The question addressed here is what biaxial strain in the (001) plane gives GaAlSb2 (P-4m2) a mean nearest-neighbour distance of 2.6478 Å, to within 0.0020 Å. Each step is a calculation with r2SCAN, carried out in GPAW 26.7.0. The available settings are limited to -1.2, 0, +1.2 and +2.4 %.

Run 1 is at +2.4 % and gives 2.6849 Å.

It is known that stretching a crystal usually moves its atoms apart. As the value at this point was too high, +1.2 % was chosen next and returned 2.6724 Å.

On a straight-line estimate the target falls at about -1.2 %, so the next run is at the nearest setting, -1.2 %. It gives 2.6480 Å.

As this is close enough to the target of 2.6478 Å, no further runs were needed.

For reference, the runs are summarised below in the order in which they were performed.

```
strain (%)  mean nearest-neighbour distance (Å)
2.4                                      2.6849
1.2                                      2.6724
-1.2                                     2.6480
```